Finding the right biaxial strain in the (100) plane for a chosen effective electron mass in GaCuW2O8 (C2/c)

The question here is which biaxial strain in the (100) plane brings the effective electron mass of GaCuW2O8 (C2/c) to 1.801 mₑ, within 0.008 mₑ. We answer it with r2SCAN calculations in VASP 6.6.1. Only -2, -1, 0, +1 and +2 % are available as settings for the runs.

The search opens at 0 %, with a result of 1.825 mₑ. The value is above the target, and it is not yet clear which way the setting should change. At +2 % the result is 1.889 mₑ. The last two runs, joined by a straight line, reach the target at roughly −0.8 %. So the next run is at −1 %, the nearest setting available, giving 1.784 mₑ. No setting hits the target. The target of 1.801 mₑ lies between the results for −1 % and 0 %, two neighbouring settings, yet neither comes within the tolerance. The closest is −1 %, at 1.784 mₑ. A straight line between the two results would reach the target at about −0.6 %.